The aim is to identify which of 9 crystals that contain aluminium has a minimum direct gap of 2.2 eV, within 0.1 eV. The minimum direct gap is calculated for one candidate at a time with r2SCAN+D3(BJ) in the unnamed plane-wave code.

The table below lists the formation energy of the candidates, as determined in earlier calculations.

| candidate | formation energy (eV/atom) |
|---|---|
| AlGa2BN4 (Pmm2) | -0.42 |
| Ca2TaAlO6 (P4/mmm) | -3.32 |
| AlAgS2 (P3m1) | -0.91 |
| AlGa2P3 (P3m1) | -0.59 |
| AlGaTe2 (P3m1) | -0.43 |
| AlB3N4 (Imm2) | -0.95 |
| Al2O3 (R-3c) | -3.36 |
| YAl4N5 (C2/m) | -1.44 |
| AlInCu2S4 (P-3m1) | -0.70 |

Among crystals that contain aluminium, a higher formation energy has mostly been found together with a smaller minimum direct gap in earlier results, and the search is guided accordingly.

YAl4N5 was calculated first and yielded 2.8 eV. Since the value was above the target, AlB3N4 was tried next, with a higher formation energy of -0.95 eV/atom. The result was 3.4 eV. The result for AlB3N4 moved away from the target, contrary to the rule of thumb, so the formation energy is evidently not the only factor. The search continues. To bring the value down, the search moved to a higher formation energy: AlGaTe2, with -0.43 eV/atom, gave 1.5 eV. A straight line through the last two results put the target at a formation energy of about -0.62 eV/atom. Of the remaining candidates, AlGa2P3 came nearest (-0.59 eV/atom) and gave 2.2 eV. The value falls within the tolerance, so the search was stopped at this crystal.